**Finding the share of Sn replaced by Zr at which SnO2 (P4_2/nmc) reaches a target lattice parameter c**

Using PBE in the unnamed plane-wave code, we search for the share of Sn replaced by Zr at which the lattice parameter c of SnO2 (P4_2/nmc) equals 5.424 Å within 0.020 Å. The available runs cover 0, 25, 50, 75 and 100 %, and no other settings.

Our first run is at 100 %. The result is 5.283 Å. Our first run sat at the end of the range of settings, and its value came out too low. Only settings on one side remain, so we try 50 % next, which gives 5.373 Å. A linear estimate based on the last two runs points to about 22 %. We take the nearest available setting, 25 %, which gives 5.471 Å. No setting reaches the target. The neighbouring settings 25 % and 50 % give results on either side of 5.424 Å, but neither is within the tolerance. The closest is 25 %, with 5.471 Å. A straight line between the two results reaches 5.424 Å at about 37 %.